A target volume per atom: choosing among crystals with the cubic perovskite structure that contain oxygen

Here the search runs over crystals, not settings: 9 crystals with the cubic perovskite structure that contain oxygen, each calculated in turn with SCAN in VASP 6.6.1, until one has a volume per atom of 12.1 Å³ within 0.1 Å³.

We already have the mean atomic mass for all of them, as listed below.

| candidate | mean atomic mass (u) |
|---|---|
| TiBiO3 | 60.97 |
| TaHgO3 | 85.91 |
| BaRuO3 | 57.28 |
| MgTaO3 | 50.65 |
| NbPbO3 | 69.62 |
| HfPbO3 | 86.74 |
| TaCdO3 | 68.27 |
| BaCrO3 | 47.46 |
| TaZnO3 | 58.87 |

Earlier results for crystals with the cubic perovskite structure that contain oxygen show that those with a higher mean atomic mass mostly have a larger volume per atom. We use this to guide the choice.

The calculation for BaRuO3, the first candidate, gives 12.9 Å³. This lies above the target. A crystal with a lower mean atomic mass comes next, namely BaCrO3 (47.46 u), and the result is 12.1 Å³. This is the crystal we were looking for.